Which of 17 crystals of four elements has a density of 5.54 g/cm³, to within 0.30 g/cm³? To answer this, the density is calculated with optB88-vdW in SIESTA 5.4.2 for one candidate at a time.

Each candidate is listed below with its mean atomic mass, which does not need to be calculated.

```
candidate    structure  mean atomic mass (u)
GaInAsP           P3m1                 72.61
LiMgAuSn         F-43m                 86.73
Sc2AsPO8         I-4m2                 26.98
LiYZn4Ge4         P4mm                 64.79
MgZn2CdO4           Pm                 41.43
AuPTeI          Pmc2_1                120.61
SrNb2PbO6       P4/mmm                 57.66
Ti6Nb2Si7Ge       Pmmm                 46.39
HfTaSiGe        P2_1/m                115.04
HfNbW4C6          P3m1                 89.90
GaAgTeSe           R3m                 96.04
Ga4Te2SeS         P3m1                 80.64
GaIn3TeSe3        P3m1                 97.34
GeBiSbSe4           Cm                102.75
Zr2Te2SeS         P3m1                 91.45
K4BiSbO5          Amm2                 51.56
Ge2SbAsTe5        P3m1                108.88
```

In earlier results for crystals of four elements, the mean atomic mass and the density mostly rise together, those with a higher mean atomic mass having a higher density. This serves as a guide to the choice.

The first candidate is GeBiSbSe4, for which the density comes out as 6.16 g/cm³. The result lies above the target. A candidate with a lower mean atomic mass is therefore selected, namely GaAgTeSe, at 96.04 u, and its calculation yields 6.08 g/cm³. On a linear estimate, the target should be met at a mean atomic mass near 50.75 u. K4BiSbO5, with a mean atomic mass of 51.56 u, is the nearest of the remaining crystals and gives 3.89 g/cm³. A straight line through the last two results places the target at a mean atomic mass of about 85.07 u. Of the remaining candidates, LiMgAuSn comes closest, with 86.73 u, and gives 7.60 g/cm³. A straight line through the preceding two results meets the target at a mean atomic mass of approximately 67.20 u. The candidate closest to this is LiYZn4Ge4, with 64.79 u, and it yields 5.58 g/cm³. Accordingly, this is the crystal that was looked for, and no further candidates need be examined.